Among 14 point defects in crystals that contain arsenic, we look for one with a change in volume per atom of −1.410 %, to within 0.100 %. Each candidate is calculated in turn, with MACE-MPA-0 in MACE. The table lists the distance to the site's neighbours of each candidate, as known from earlier calculations.

```
candidate    crystal structure                      defect  mean distance to neighbours (Å)
GaAs                  wurtzite  Te-doped, cell of 36 atoms                            2.781
Sn4As3P                  Pm-3m  Se-doped, cell of 32 atoms                            2.975
GaIn2SbAs2                P3m1  Hg-doped, cell of 36 atoms                            2.772
In2AsP                     R3m  Zn-doped, cell of 28 atoms                            2.492
Ga2In2SbAs3                R3m                      25% Sn                            2.868
Al4SbAsP2                  R3m  Si-doped, cell of 32 atoms                            2.426
Ca4BiAs                   I4mm   P-doped, cell of 30 atoms                            3.197
RbSn2AsBr2               P-6m2  Te-doped, cell of 24 atoms                            3.365
AlAs               zinc blende  Ni-doped, cell of 32 atoms                            2.312
In2AsN                     R3m  Hg-doped, cell of 28 atoms                            2.520
AlIn4As5                 I-4m2                    12.5% Mg                            2.634
Al4SbAs2P                 Pmm2  Se-doped, cell of 32 atoms                            2.571
AlInBiAs                  P3m1  Be-doped, cell of 36 atoms                            2.509
Al3Ga3SbAs5               P3m1  Sn-doped, cell of 48 atoms                            2.651
```

We can use a trend from earlier results. For point defects in crystals that contain arsenic, the change in volume per atom is mostly larger where the distance to the site's neighbours is larger.

Starting with Se-doped Sn4As3P, we get 1.418 %. Since the result is above the target, we pick Si-doped Al4SbAsP2, with a smaller distance to the site's neighbours of 2.426 Å. Result: −1.402 %. That matches −1.410 % within the tolerance, so this crystal is our answer.